We seek, among 13 tin-doped crystals, a crystal with a maximum gap near the Fermi level of 0.53 eV to within 0.08 eV. Each candidate is calculated in turn with PBE, using the unnamed code. The distance to the site's neighbours of each candidate is already known from earlier calculations and is listed in the following table.

| candidate | crystal structure | defect | mean distance to neighbours (Å) |
|---|---|---|---|
| Al3GaInAs5 | R3m | Sn-doped, cell of 40 atoms | 2.6608 |
| V2MoO8 | – | Sn-doped, sheet, cell of 33 atoms | 2.0272 |
| Sc3InN4 | C2/m | Sn-doped, cell of 48 atoms | 2.2559 |
| AlGaAsP | I2_12_12_1 | Sn-doped, cell of 32 atoms | 2.6277 |
| Ga6AsP5 | Cm | Sn-doped, cell of 36 atoms | 2.6029 |
| InAlN2 | I-42d | Sn-doped, cell of 32 atoms | 2.1472 |
| AlGaB4N6 | Cm | Sn-doped, cell of 72 atoms | 2.0245 |
| AlIn5As2P4 | Cm | Sn-doped, cell of 36 atoms | 2.6473 |
| Sc2Si2O7 | C2/m | Sn-doped, cell of 55 atoms | 2.2664 |
| Al3In2As5 | C2 | Sn-doped, cell of 30 atoms | 2.7038 |
| Al4SbAsP2 | Pm | Sn-doped, cell of 32 atoms | 2.6211 |
| VCu3S4 | P-43m | Sn-doped, cell of 32 atoms | 2.4208 |
| ScAl2In3N6 | P31m | Sn-doped, cell of 36 atoms | 2.0964 |

Earlier results for tin-doped crystals show that those with a larger distance to the site's neighbours mostly have a smaller maximum gap near the Fermi level. This guides the choice among the candidates.

We begin with Sn-doped InAlN2, for which the calculation gives 1.18 eV.

The value is above the target, and the next candidate is therefore Sn-doped VCu3S4, whose distance to the site's neighbours of 2.4208 Å is larger. Its result is 1.08 eV.

As the last result is too high, we move to Sn-doped Al4SbAsP2, whose distance to the site's neighbours is larger at 2.6211 Å, and obtain 0.35 eV.

On a linear estimate from the last two results, the target corresponds to a distance to the site's neighbours of roughly 2.5717 Å. The closest remaining candidate is Sn-doped Ga6AsP5, at 2.6029 Å, which yields 0.54 eV.

That agrees with 0.53 eV within the tolerance, so this crystal is the one we were looking for.